The target is a density of 4.836 g/cm³, within 0.050 g/cm³, among 14 crystals that contain gallium. Each candidate is calculated in turn with PBE+D3(BJ), using GPAW 26.7.0.

The mean atomic mass of each candidate is already known:

\begin{tabular}{lrr}
\hline
candidate & structure & mean atomic mass (u) \\
\hline
AlGaIn4Se3S3 & Cm & 74 \\
GaIn2Sb2As & P3m1 & 103 \\
GaSe & P6\_3mc & 74 \\
GaTlSeS & P-6m2 & 96 \\
Ga7InTe8 & P3m1 & 101 \\
GaIn3TeSe3 & Cm & 97 \\
LiGaI4 & P-4m2 & 97 \\
GaInSbP & Pmm2 & 84 \\
Ga4TeSe3 & P-3m1 & 80 \\
Ga4Te3Se3 & Cm & 90 \\
GaSbSe2S & Pm & 76 \\
Al2Ga3As4P & Cm & 59 \\
GaIn5Se5S & P3m1 & 89 \\
Ga3As2P & P3m1 & 65 \\
\hline
\end{tabular}

Among crystals that contain gallium, a higher mean atomic mass has mostly gone with a higher density in earlier results, and the search uses this to choose.

The first candidate is GaSe, with a density of 5.020 g/cm³. Too high a value calls for a lower mean atomic mass. The candidate Ga3As2P, with 65 u, is calculated next and gives 4.840 g/cm³. This is the crystal the search was looking for, found after two runs.